The task is to find, among 13 films with (110) faces that contain oxygen, a crystal with a surface energy of 1.71 J/m², give or take 0.04 J/m². We compute the candidates one by one with PET-OMat-S+D3(BJ) in UPET 0.3.1.

The table lists the mean nearest-neighbour distance of each candidate from earlier calculations.

```
candidate      crystal structure    film  mean nearest-neighbour distance (Å)
Ag4WO4(110)               I4/mmm   9.9 Å                                2.099
ZnO(110)             zinc blende   4.9 Å                                1.915
Sc2Si2O7(110)               C2/m   5.1 Å                                1.714
ZrO2(110)               I4_1/amd   5.7 Å                                1.972
Mg2CdO3(110)              I4/mmm   4.4 Å                                2.122
LuPO4(110)              I4_1/amd   9.6 Å                                1.663
TiO2(110)               I4_1/amd   4.0 Å                                1.837
VCrO4(110)                  Cmcm  13.8 Å                                1.770
In2Ge2O7(110)               C2/m   5.3 Å                                1.838
Si2N2O(110)               Cmc2_1  14.2 Å                                1.662
SiO2(110)                    I-4  18.5 Å                                1.610
ZrHfO4(110)               I4_1/a   3.6 Å                                1.994
HfSiO4(110)             I4_1/amd   7.0 Å                                1.726
```

Earlier results for films with (110) faces that contain oxygen show that a larger mean nearest-neighbour distance mostly goes with a lower surface energy. This guides the choice. The search begins with Ag4WO4(110). The result is 0.72 J/m². Since the result is too low, the next candidate has a smaller mean nearest-neighbour distance: LuPO4(110), at 1.663 Å, giving 1.23 J/m². The value is below the target. We move to a smaller mean nearest-neighbour distance and try SiO2(110) (1.610 Å), which gives 1.70 J/m². This crystal fits, and the search is done after three runs.